Which of 11 crystals that contain tantalum has a minimum direct gap of 1.765 eV, within 0.070 eV? The minimum direct gap was calculated for one candidate at a time with PBE+U in SIESTA.

Values of the volume per atom from earlier calculations are available for all candidates and are shown in the table.

| candidate | structure | volume per atom (Å³) |
|---|---|---|
| TaNbH2O6 | R3 | 9.2 |
| K2TaSbO6 | Fm-3m | 13.2 |
| ScTaO4 | P-4m2 | 10.8 |
| TaVO5 | Cmcm | 16.3 |
| Ta3VO10 | Amm2 | 16.6 |
| TaVCdO6 | P-1 | 13.1 |
| TaSbO5 | C2/m | 14.4 |
| K2TaNbO6 | R3m | 13.2 |
| K2TaVO6 | Fm-3m | 12.1 |
| TaNbO5 | C2/m | 14.1 |
| TaAlO4 | P-4m2 | 10.1 |

For crystals that contain tantalum, earlier results indicate that the minimum direct gap is mostly smaller where the volume per atom is larger. The choice of candidates follows this tendency.

The search begins with TaVO5, which gives 1.058 eV. To raise the result, a candidate with a smaller volume per atom is needed. TaNbO5, at 14.1 Å³, gives 1.677 eV. As the result falls short of the target, the search moves to a smaller volume per atom. The next candidate, K2TaSbO6 (13.2 Å³), yields 1.752 eV. This crystal meets the target within the tolerance and is the one sought.